Tuning the volume per atom of Hf3Ti5N8 (P2/m) by biaxial strain in the (001) plane

The goal is a volume per atom of 10.716 Å³ for Hf3Ti5N8 (P2/m), within 0.020 Å³. We vary the biaxial strain in the (001) plane and calculate with PET-OMat-S in UPET 0.3.1. Calculations are available only at 0, +1, +2 and +3 %.

The search begins at +1 %, with a result of 10.587 Å³. The value so far is too low. Since stretching a crystal usually gives it more volume, the next run uses +2 %. It gives 10.721 Å³. This value is close enough to 10.716 Å³. The search is complete after two runs. Interpolated, the setting for exactly 10.716 Å³ is about +1.96 %.